We look for an ionisation energy of 4.512 eV, to within 0.010 eV, among 9 films with (11-20) faces that contain arsenic, calculating the candidates one by one with PBE in VASP. The following table summarises what earlier calculations tell us about the mean nearest-neighbour distance of each candidate.

| candidate | crystal structure | film | mean nearest-neighbour distance (Å) |
|---|---|---|---|
| Bi2SbAs(11-20) | – | 9 Å, As at the surface | 2.839 |
| AlIn2AsP2(11-20) | P3m1 | 6.2 Å | 2.477 |
| Al3In2SbAs4(11-20) | R3m | 4.3 Å | 2.494 |
| Ga3AsP2(11-20) | P3m1 | 3.9 Å | 2.335 |
| Al2SbAs(11-20) | P3m1 | 6.3 Å | 2.515 |
| Ga4CdAs4Se(11-20) | R3m | 8.2 Å | 2.478 |
| AlGaInAs3(11-20) | P3m1 | 4.2 Å | 2.464 |
| Mg2AsI(11-20) | R3m | 8.9 Å | 2.609 |
| AlInAsP(11-20) | R3m | 10.3 Å | 2.458 |

To choose the next candidate, we rely on a trend seen in earlier results for films with (11-20) faces that contain arsenic: a larger mean nearest-neighbour distance mostly comes with a lower ionisation energy. Ga4CdAs4Se(11-20) goes first, with an ionisation energy of 5.107 eV. That is too high, so next comes a crystal with a larger mean nearest-neighbour distance: Bi2SbAs(11-20), whose mean nearest-neighbour distance is 2.839 Å. It gives 4.508 eV. The value agrees with the target within the tolerance, and the search is complete after two runs.